**A worked search through crystals that contain gallium for a given band gap**

The task is to find which of 11 crystals that contain gallium has a band gap of 1.757 eV, within 0.090 eV. For this, the band gap of one candidate after another is calculated with mTASK, using VASP. The structures were not relaxed in these calculations. They had already been relaxed with r2SCAN. The following table lists the mean atomic mass of each candidate, which is already known.

| candidate | structure | mean atomic mass (u) |
|---|---|---|
| Ga2SeS2 | Imm2 | 57 |
| AlGa2As2P | P3m1 | 58 |
| GaSb | wurtzite | 96 |
| Sc2GaIn2N5 | R3m | 46 |
| GaSb | R-3m | 96 |
| AlGa2Sb2P | P3m1 | 73 |
| Ga6SbAs4P | P3m1 | 73 |
| Mn2GaAgSe4 | I-42m | 75 |
| Ga4Bi3Sb | P-43m | 128 |
| Al3Ga2As5 | I-4m2 | 60 |
| Ga2BiSb | P-4m2 | 118 |

The choice of candidates can be guided by earlier results for crystals that contain gallium. In those, the band gap was mostly smaller when the mean atomic mass was higher.

1. To begin with, the band gap of Ga4Bi3Sb is calculated. It is 0.000 eV.
2. A lower mean atomic mass should bring the value up, so Mn2GaAgSe4 is chosen, with 75 u. Its result is 1.754 eV.

With this crystal the target is reached, so no further candidates need to be calculated.